### Uniaxial stress of NbW (Cmmm) as a function of strain along [010] under uniaxial stress

The strain along [010] under uniaxial stress at which the uniaxial stress of NbW (Cmmm) comes to 2.56 GPa, within 0.30 GPa, is sought. Calculations were performed with optB88-vdW in CP2K. No settings other than -1.5, -0.75, +0.75 and +1.5 % were considered in the calculations.

A first run is made at -1.5 %. It gives -3.18 GPa. The next run used -0.75 %, which gave -1.53 GPa. This setting was chosen on the side indicated by physics, since more stretching needs more tensile stress and the preceding value was too low. The last step went the right way but not far enough, so +0.75 %, further on, is taken next. It gives 1.37 GPa. A straight line through the last two runs reaches the target at about +1.37 %. The nearest available setting is +1.5 %, which gives 2.58 GPa. The target 2.56 GPa is thereby reached within the tolerance, and no further runs were made.